The task is to find the pressure at which Ge2C3 (R-3m) has a volume per atom of 10.87 Å³, to within 0.03 Å³. Each run uses GFN1-xTB in tblite. Runs can only be done at 0, 1.5, 3 and 4.5 GPa. Nothing in between is available.

Starting at 1.5 GPa, the calculation returns 11.20 Å³. So far the result is too high. It is known that pressure lowers the volume per atom. This points to 3 GPa as the next setting, and it gives 11.03 Å³.

The linear estimate from the last two runs puts the target near 4.4 GPa. We run at 4.5 GPa, the closest setting, and obtain 10.89 Å³. This lies within the tolerance, and the search ends.